# Setting the density of Nb3Te4 (P6_3/m) through the strain along [1-100] under uniaxial stress

The question here is at which strain along [1-100] under uniaxial stress the density of Nb3Te4 (P6_3/m) reaches 7.103 g/cm³, within 0.004 g/cm³. I answered it with SevenNet-0 calculations in SevenNet. Keep in mind that we can run it at -3, -2, -1 and 0 %, and at no other setting.

The first run was at 0 %, with a result of 7.074 g/cm³. The value so far is too low. Since stretching a crystal usually lowers its density, the next setting belongs on the side that corrects this, so I tried -2 %, which gives 7.132 g/cm³. Going by a straight line through the last two points, the target should be reached near -1.0 %. The nearest available setting, -1 %, gave 7.103 g/cm³. This result is close enough to 7.103 g/cm³, so no further runs are needed. The search took three runs in total.